Selecting the share of C replaced by Ge for a given lattice parameter a in C (diamond)

Calculations with PBEsol in GPAW 26.7.0 are used to find the share of C replaced by Ge at which the lattice parameter a of C (diamond) matches 3.5701 Å, with a tolerance of 0.1000 Å. Runs were possible at 0, 50, 87.5 and 100 % only, and the discussion below is confined to these settings.

At 87.5 %, the initial calculation yields a value of 5.4125 Å.

The value lies above the target. To establish the direction of the dependence, the calculation is repeated at 100 %, where the result is 5.6872 Å.

The straight line defined by the last two results crosses the target at roughly 4 %. The run at 0 %, the nearest setting, gives 3.5512 Å.

This lies within the tolerance, and the search therefore ends after three runs.